**Which of the crystals of space group Pm reaches a given minimum direct gap**

To find a crystal with a minimum direct gap of 1.605 eV, within 0.080 eV, candidates from a set of 14 crystals of space group Pm are calculated one by one. The calculations use GFN1-xTB in tblite.

For each candidate, the volume per atom is already known from previous calculations. These values are listed below.

| candidate | volume per atom (Å³) |
|---|---|
| WMoS4 | 17.176 |
| Si5PbN8 | 12.345 |
| W2Mo2Se3S5 | 18.008 |
| Si5Ge3 | 22.864 |
| W2Mo2TeSe7 | 19.379 |
| Si7Sn | 22.964 |
| ZrSi5N8 | 12.013 |
| W3MoSe3S5 | 17.774 |
| Si5SnN8 | 11.566 |
| TiSi4GeN8 | 11.546 |
| Si5GeN8 | 11.564 |
| Si2PbN4 | 12.724 |
| Si3Ge2PbC2 | 17.868 |
| HfSi5C6 | 12.020 |

Among crystals of space group Pm, earlier results suggest that the minimum direct gap mostly falls as the volume per atom rises. The search uses this to choose the next candidate.

The search starts with W2Mo2TeSe7, whose minimum direct gap turns out to be 1.159 eV. That is below the target. The next candidate therefore has a smaller volume per atom: W3MoSe3S5, at 17.774 Å³, which gives 1.556 eV. This is the crystal that was looked for, found after two runs.